From a set of 11 iodine-doped crystals that contain selenium, a crystal with a substitution energy of 1.9 eV, within 0.1 eV, is to be found. For this, PET-OMat-S calculations in UPET 0.3.1 are carried out on one candidate after another.

Earlier calculations provide the distance to the site's neighbours for every candidate. These values are given in the following table.

| candidate | crystal structure | defect | mean distance to neighbours (Å) |
|---|---|---|---|
| AgSbTeSe | P3m1 | I-doped, −2% biaxial strain in the (0001) plane, cell of 36 atoms | 3.2232 |
| PtGeSe2S2 | – | I-doped, sheet, cell of 36 atoms | 2.8585 |
| BeSe | zinc blende | I-doped, cell of 54 atoms | 2.5105 |
| Nb4VSe8 | P6_3/mmc | I-doped, cell of 26 atoms | 2.7734 |
| TiTeSe | – | I-doped, sheet, cell of 36 atoms | 2.8957 |
| LiPSe2 | Cc | I-doped, +2.4% biaxial strain in the (100) plane, cell of 32 atoms | 2.9374 |
| Sn2SeS3 | Imm2 | I-doped, cell of 24 atoms | 3.0800 |
| Hg3Te2Se | I-4m2 | I-doped, cell of 30 atoms | 3.2296 |
| Cd4TeSe3 | P3m1 | I-doped, +2.4% biaxial strain in the (0001) plane, cell of 32 atoms | 3.0926 |
| SnPbTeSe | R3m | I-doped, cell of 28 atoms | 3.4039 |
| HfCu2Se3 | C2/m | I-doped, cell of 24 atoms | 2.9704 |

Earlier results show a trend for iodine-doped crystals that contain selenium: those with a larger distance to the site's neighbours mostly have a lower substitution energy. Candidates are chosen with this in mind.

The first candidate is I-doped SnPbTeSe, with a calculated substitution energy of -0.1 eV. The result lies below the target. Moving to a smaller distance to the site's neighbours, the next candidate is I-doped PtGeSe2S2 (2.8585 Å), which gives 0.5 eV. Since the value falls short of the target, the next candidate should have a smaller distance to the site's neighbours. The calculation for I-doped BeSe, whose distance to the site's neighbours is 2.5105 Å, gives 1.9 eV. With this result inside the tolerance, the search identifies this crystal as the one sought.